For NiSiGe (half-Heusler), the biaxial strain in the (001) plane is varied until the calculated strain normal to the plane equals -1.23 % within 0.20 %. All runs use PBE in CP2K 2026.2. Only the following settings can be evaluated: -2, -1, +1 and +2 %.

A first calculation at -2 % yields 2.52 %.

The value so far is too high. Since a crystal that is stretched in a plane usually gets thinner across it, the next run uses -1 %, which gives 1.28 %.

Using a linear estimate from the last two runs, the target lies at about +1.0 %. The nearest available setting, +1 %, gives -1.19 %.

This meets the tolerance, and the search is complete after three runs.